Tuning the surface energy of Na2MgPb (P6_3/mmc) by thickness of a film with (10-10) faces

At what thickness of a film with (10-10) faces is the surface energy of Na2MgPb (P6_3/mmc) equal to 0.57 J/m², within 0.01 J/m²? We answer with PBE runs in VASP. Runs are possible only at 4.5, 8.9, 13.4 and 17.8 Å.

We begin at 8.9 Å and obtain 0.53 J/m². This is too low, and one run cannot show which way to go, so a second run is made at 17.8 Å. It gives 0.59 J/m².

The target lies between the results at 8.9 Å and 17.8 Å, so 13.4 Å, between the two, comes next. It gives 0.57 J/m². The result meets the target 0.57 J/m² within the tolerance, so no further run is needed.